The question is which of 12 oxygen-doped crystals reaches a change in volume per atom of 1.690 % to within 0.100 %. Candidates are calculated one after another with PBE in Quantum ESPRESSO. Values of distance to the site's neighbours from earlier calculations are given for all candidates in the table below.

```
candidate  crystal structure                                                               defect  mean distance to neighbours (Å)
WC                   WC type  O-doped, +0.5% biaxial strain in the (0001) plane, cell of 36 atoms                             2.25
Zr3Ge3N8                  R3                                            O-doped, cell of 28 atoms                             2.08
TiN                rock salt                                            O-doped, cell of 32 atoms                             2.23
Ca3PbF8                 Cmmm                                            O-doped, cell of 24 atoms                             2.66
Ca2HN                  P-3m1                                            O-doped, cell of 36 atoms                             2.43
YScGaN3                 P3m1    O-doped, −3% biaxial strain in the (0001) plane, cell of 24 atoms                             2.32
HfTiN2                P4/mmm                                            O-doped, cell of 32 atoms                             2.30
Zr2AlN              P6_3/mmc                                            O-doped, cell of 32 atoms                             2.30
HfMoC                   P3m1                                            O-doped, cell of 27 atoms                             2.25
TaNbC2                 P-6m2                                            O-doped, cell of 32 atoms                             2.39
Ta6CN2                 P-31m                                            O-doped, cell of 27 atoms                             2.21
Ge2SiN4               P2_1/m                                            O-doped, cell of 28 atoms                             1.89
```

Among oxygen-doped crystals, earlier calculations indicate that a larger distance to the site's neighbours usually goes with a smaller change in volume per atom, and the search is guided accordingly.

Candidate 1: O-doped TaNbC2. Result: 0.061 %. Too low. Moving to a smaller distance to the site's neighbours, the search takes O-doped Ta6CN2, whose distance to the site's neighbours is 2.21 Å, and obtains 0.216 %. This is too low, so a crystal with a smaller distance to the site's neighbours is taken next: O-doped Ge2SiN4, with 1.89 Å. It gives 1.686 %. This is the crystal that was sought, and the search ends.